## Choice of share of Bi replaced by Sb for a set lattice parameter a of Nb3Bi (Pm-3n)

This entry seeks the share of Bi replaced by Sb at which Nb3Bi (Pm-3n) has a lattice parameter a of 5.2770 Å. A deviation of 0.0040 Å is accepted. The runs use r2SCAN in VASP 6.6.1. Runs are available only at the following settings: 0, 25, 50, 75 and 100 %.

Run one is at 75 %. It gives 5.2965 Å.

The target is lower. With one run only, the way to go is unclear. The next run is at 50 %. It gives 5.3149 Å.

The last change made matters worse. The setting 100 % lies on the other side. It yields 5.2777 Å.

This value counts as a match for the target of 5.2770 Å. The search ends here.